The search covers 10 crystals of space group P3m1. Effective hole mass is calculated successively with r2SCAN in VASP 6.6.1 until a value within 0.02 mₑ of 0.31 mₑ is found. For each candidate, the minimum direct gap from earlier calculations is listed below.

```
candidate   minimum direct gap (eV)
MgCdSnS3                       1.54
ZnCd2HgSe4                     0.54
ZnSnPbSe3                      1.43
Zn2BeS3                        3.40
Zn5HgTe6                       0.92
Sc2InBN4                       1.25
Cd4Hg2SeS5                     0.32
Mg3Hg3SeS5                     0.49
Mg2Hg2SeS3                     0.89
Mg3Zn2CdO6                     1.42
```

For crystals of space group P3m1, earlier results indicate that the effective hole mass is mostly larger where the minimum direct gap is larger. Candidates are selected accordingly. The first candidate is Sc2InBN4. Its effective hole mass is 0.63 mₑ. The value is too high. Cd4Hg2SeS5, whose minimum direct gap is smaller at 0.32 eV, is calculated next and gives 0.19 mₑ. A straight line through the last two results puts the target at a minimum direct gap of about 0.57 eV. Of the candidates left, ZnCd2HgSe4 comes nearest, at 0.54 eV, and it gives 0.18 mₑ. The result for ZnCd2HgSe4 moved away from the target, contrary to the rule of thumb. Minimum direct gap is therefore not the only factor. Since the value is below the target, Mg2Hg2SeS3 is chosen for its larger minimum direct gap (0.89 eV). Result: 0.32 mₑ. The crystal sought has been found, after four runs.